### Searching crystals that contain strontium for a chosen Debye temperature

Target: a Debye temperature of 286.3 K, within 10.0 K. The candidates are 10 crystals that contain strontium. We run MACE-MPA-0 calculations in MACE, one crystal after another.

The mean nearest-neighbour distance of every candidate is already known from earlier calculations. Here they are.

```
candidate    structure  mean nearest-neighbour distance (Å)
Sr2VAsO6        P4/mmm                               2.1186
Sr6GeSnO2         Imm2                               2.7114
Sr3Cd2O5          Immm                               2.2936
SrPdPt4          P-6m2                               2.7870
SrSn2PbO6         Pmm2                               2.1723
Sr3Nb2SnO9      P4/mmm                               2.2111
SrCaSn2O6       P4/mmm                               2.2081
SrMnSn2         I4/mmm                               3.0023
Sr2NbAlO6       P4/mmm                               2.1076
BaSrCa2Sb2O       I4mm                               2.8388
```

For crystals that contain strontium, earlier results link mean nearest-neighbour distance and Debye temperature. As the mean nearest-neighbour distance rises, the Debye temperature usually falls. The choice follows that link.

First up is Sr2VAsO6, with a Debye temperature of 542.4 K. Above target. The next choice is Sr6GeSnO2, with a larger mean nearest-neighbour distance of 2.7114 Å. Its result is 288.5 K. This is the crystal the search was after. It took two runs to find it.